Among 8 crystals of space group Ama2 that contain selenium, we search for one with a formation energy of -0.57 eV/atom, within 0.02 eV/atom, calculating each candidate in turn with PBE in GPAW 26.7.0. Below, each candidate appears with its known mean atomic mass.

| candidate | mean atomic mass (u) |
|---|---|
| SnPb2Se4 | 121.3 |
| Cu2ZnSnSe4 | 78.4 |
| SrCu2SnSe4 | 81.2 |
| Li3PSeS3 | 28.4 |
| SrTiCu2Se4 | 72.3 |
| GaCuSeS | 61.1 |
| LiGaSe2 | 58.7 |
| ZnAl2Se4 | 62.2 |

For crystals of space group Ama2 that contain selenium, earlier results link the two properties: where the mean atomic mass is higher, the formation energy is mostly higher too. That pattern steers the search.

The search starts with Li3PSeS3. Its formation energy is -0.89 eV/atom. Since the value lies below the target, we choose ZnAl2Se4 for its higher mean atomic mass, 62.2 u. Its result is -0.81 eV/atom. Too low. We turn to SrCu2SnSe4, whose mean atomic mass is higher at 81.2 u, and obtain -0.71 eV/atom. To raise the value, we try SnPb2Se4, with a mean atomic mass of 121.3 u, which is higher. It returns -0.43 eV/atom. Here the trail runs out. To reach -0.57 eV/atom, the crystal should have a mean atomic mass between 81.2 u and 121.3 u, judging by the results so far and the rule that steers the search. None of the remaining candidates lies in that range. The nearest result comes from SnPb2Se4, which reaches -0.43 eV/atom.